## Finding the thickness of a film with (11-20) faces that gives AlH3 (R-3c) a chosen electron affinity

At which thickness of a film with (11-20) faces does the electron affinity of AlH3 (R-3c) reach 3.5 eV, within 0.1 eV? Calculations with PBEsol in GPAW answer this. The choice is limited to 4.4, 6.6, 8.8 and 11 Å, since runs are possible only there.

The first run, at 6.6 Å, gives 4.0 eV. The value is too high. With one run the direction is unknown, so a second is made at 4.4 Å, giving 3.4 eV. The result is within the tolerance, and no further run is needed.